Among crystals of four elements: finding a crystal with a given net spin moment per atom

The task was to find a crystal with a net spin moment per atom of 1.5 μB, within 0.1 μB, among 8 crystals of four elements. Calculations used r2SCAN in VASP 6.6.1, one crystal after another. A prior relaxation with PBEsol supplied the crystal structures.

The table shows the density of states near the Fermi level of the candidates, as found in earlier calculations.

| candidate | structure | DOS within 0.2 eV of the Fermi level (states/eV per atom) |
|---|---|---|
| CsTiSeO | Pmm2 | 0.16 |
| Sr2MnBiO6 | Fm-3m | 0.12 |
| FeCoPdPt | Pmmm | 0.43 |
| Mn2CoNi4Pt | Pmm2 | 0.60 |
| BaSrRu2O6 | Imm2 | 0.24 |
| GdMn2AlAs | I4mm | 0.63 |
| LaFeRu2O6 | R3 | 0.98 |
| ZrHfVSe6 | P3m1 | 0.31 |

Earlier results for crystals of four elements showed a pattern. Those with a higher density of states near the Fermi level mostly had a larger net spin moment per atom. This guided the choice.

The first candidate was ZrHfVSe6. Its net spin moment per atom came out as 0.2 μB. The result was below the target. We chose GdMn2AlAs, whose density of states near the Fermi level was higher at 0.63 states/eV per atom. It gave 2.4 μB. Fitting a straight line to the last two results gave a density of states near the Fermi level of about 0.50 states/eV per atom. The next run was on FeCoPdPt, with 0.43 states/eV per atom. The value was 1.5 μB. This was the one. It met the target of 1.5 μB, and the search ended after three runs.